**On the share of F replaced by H needed for a given density in LiF (rock salt)**

For LiF (rock salt), the aim is a density of 1.041 g/cm³, within 0.060 g/cm³, and the share of F replaced by H needed for it is sought through calculations with LDA in GPAW 26.7.0. Runs could be performed at 0, 33.3, 50, 83.3 and 100 % and at no other settings.

To begin with, a run at 83.3 % gives 1.176 g/cm³.

Since the value is too high and a single run gives no direction, a second one follows at 50 %, yielding 1.810 g/cm³.

The direction was wrong. On the other side, at 100 %, the value is 0.864 g/cm³.

The search therefore ends without a match. Its closest result is 1.176 g/cm³, obtained with 83.3 %. The target of 1.041 g/cm³ lies between the results for 83.3 % and 100 %, and a straight line through them would reach it at roughly 91 %.